Target: mean nearest-neighbour distance of AgInTe2 (R3m) at 2.8224 Å ± 0.0020 Å. Variable: biaxial strain in the (11-20) plane. Method PET-OMAD-S, program UPET 0.3.1. Runs are available only at -2.4, -1.6, -0.8 and 0 %.

Start at 0 %. Result: 2.8531 Å. Because stretching a crystal usually moves its atoms apart, a value that is too high calls for a step toward -1.6 %. Run at -1.6 %: 2.8226 Å. The result is close enough to 2.8224 Å. Search ends.